This section reports on a search for the strain along [110] under uniaxial stress at which Pb2Sb2O7 (Fd-3m) attains a volume per atom of 14.098 Å³, with a tolerance of 0.010 Å³. All runs use PET-OMAD-S in UPET. The runs are restricted to -2, -1, 0, +1 and +2 %, and no other settings are available.

The initial run was made at +1 % and produced 14.151 Å³.

The value obtained so far is too high. Since stretching a crystal usually gives it more volume, the next run was made at 0 %, which gives 14.091 Å³.

With 14.091 Å³ at 0 %, the target has been met, after two runs.